Finding the strain along [001] under uniaxial stress that gives Zr2HfTiO8 (I-42m) the wanted density

The task is to find out at which strain along [001] under uniaxial stress the density of Zr2HfTiO8 (I-42m) equals 6.592 g/cm³, within 0.007 g/cm³, using calculations with PET-OMat-S in UPET. The available settings are -1.5, -0.75, 0, +0.75 and +1.5 %, and runs can only be done at these values.

Our first run is at +1.5 %. It gives 6.557 g/cm³. The value so far is too low. Since stretching a crystal usually lowers its density, the next run uses 0 %, and it gives 6.623 g/cm³.

If we draw a straight line through the last two results, it hits the target at about +0.70 %. We run the nearest available setting, +0.75 %, and get 6.590 g/cm³. That is close enough to the target of 6.592 g/cm³, so the search stops here after three runs.